**Search among crystals of space group R-3m for a given maximum zone-centre phonon frequency without LO shift**

Target: a maximum zone-centre phonon frequency without LO shift of 1151.77 cm⁻¹, within 20.00 cm⁻¹. Candidates: 13 crystals of space group R-3m. Method: SevenNet-l3i5 in SevenNet 0.13.0, one candidate at a time.

Each candidate's mean atomic mass is already known. It is listed below.

| candidate | mean atomic mass (u) |
|---|---|
| KBiO2 | 70 |
| ScAuF4 | 53 |
| Nb2CoNiSi2 | 60 |
| Cs2Pb3Bi | 183 |
| MgZn4O5 | 37 |
| SiGe5N8 | 36 |
| InCu2N | 64 |
| Zr2CN | 52 |
| BePbS2 | 70 |
| ScAuO2 | 68 |
| ZrHf3N4 | 85 |
| SnSiO4 | 35 |
| FeCoNi2 | 58 |

The choice follows a trend seen in earlier results for crystals of space group R-3m. When the mean atomic mass is higher, the maximum zone-centre phonon frequency without LO shift is mostly lower. First we calculate ZrHf3N4. The maximum zone-centre phonon frequency without LO shift is 474.41 cm⁻¹. This is too low. So a crystal with a lower mean atomic mass is next: SnSiO4, with 35 u. It gives 1157.79 cm⁻¹. This crystal meets the target of 1151.77 cm⁻¹. The search ends here.